This entry looks for the pressure at which RbBr (rock salt) has an entropy at 298 K of 50.94 J/(K·mol of atoms), within 0.30 J/(K·mol of atoms). The runs use PET-OMAD-S in UPET 0.3.1. No setting other than 0, 1.5, 3 and 4.5 GPa is open for a run.

The first calculation is done at 0 GPa. It gives 54.42 J/(K·mol of atoms).

The first run sat at the edge of the available settings. It came out too high. Settings on only one side are left to try. The run with 1.5 GPa gives 51.09 J/(K·mol of atoms).

That is within the allowed distance from 50.94 J/(K·mol of atoms). The search is complete.